Among 12 crystals that contain nitrogen, the task is to find one with a mean nearest-neighbour distance of 1.515 Å, within 0.030 Å. The mean nearest-neighbour distance is calculated with GFN1-xTB in tblite 0.8.0, one candidate at a time.

The table below lists the mean atomic mass of each candidate, which is already known.

<table>
<tr><th>candidate</th><th>mean atomic mass (u)</th></tr>
<tr><td>Al3In2As4N (R3m)</td><td>62.43</td></tr>
<tr><td>B2PN (Pmc2_1)</td><td>16.65</td></tr>
<tr><td>Ti2N (I4_1/amd)</td><td>36.58</td></tr>
<tr><td>V4C3N (Pm-3m)</td><td>31.73</td></tr>
<tr><td>GaIn3AsN3 (P3m1)</td><td>66.39</td></tr>
<tr><td>AlB6AsN6 (Fmm2)</td><td>17.91</td></tr>
<tr><td>AlB5P3N3 (C2)</td><td>18.00</td></tr>
<tr><td>Ti5CN4 (Immm)</td><td>30.74</td></tr>
<tr><td>AlB3AsN3 (Cm)</td><td>22.04</td></tr>
<tr><td>AlB5PN5 (Cm)</td><td>15.17</td></tr>
<tr><td>In3BN4 (P3m1)</td><td>51.41</td></tr>
<tr><td>AlGa3As3N (Pm)</td><td>59.37</td></tr>
</table>

The selection is guided by a trend seen in earlier results for crystals that contain nitrogen: a higher mean atomic mass mostly comes with a larger mean nearest-neighbour distance.

1. The first candidate is V4C3N, and its mean nearest-neighbour distance comes out at 2.053 Å.
2. Since the value is too high, the next choice is AlB5PN5, with a lower mean atomic mass of 15.17 u. The result is 1.528 Å.

That value is close enough to 1.515 Å, so this crystal is the one sought, found after two runs.